Among 13 crystals of space group I-4, one with a minimum direct gap of 4.74 eV ± 0.10 eV is to be found. LAK calculations in VASP are made for one candidate at a time. The calculations were done on structures that had previously been relaxed with r2SCAN.

Known values of mean atomic mass for all candidates are given in the following table.

<table>
<tr><th>candidate</th><th>mean atomic mass (u)</th></tr>
<tr><td>KLaZrTiO6</td><td>41.31</td></tr>
<tr><td>AlTlCdTe4</td><td>122.02</td></tr>
<tr><td>Zn4HgTe5</td><td>110.01</td></tr>
<tr><td>Al4As2PN</td><td>37.84</td></tr>
<tr><td>Si9C</td><td>26.48</td></tr>
<tr><td>Ga4As2PN</td><td>59.21</td></tr>
<tr><td>ZnGaInTe4</td><td>108.62</td></tr>
<tr><td>In4As2PN</td><td>81.76</td></tr>
<tr><td>Al4GaN5</td><td>24.77</td></tr>
<tr><td>Tl2HgTe4</td><td>159.96</td></tr>
<tr><td>AlGaCdTe4</td><td>102.79</td></tr>
<tr><td>AlInCdTe4</td><td>109.23</td></tr>
<tr><td>In2HgTe4</td><td>134.38</td></tr>
</table>

Previous calculations on crystals of space group I-4 mostly show a smaller minimum direct gap for those with a higher mean atomic mass. The search was guided accordingly. First, Ga4As2PN is tried, giving 1.19 eV. With the result below the target, Al4GaN5 is calculated next, as its mean atomic mass of 24.77 u is lower. This yields 4.71 eV. The search is complete at this point. The crystal sought is this one, found after two runs.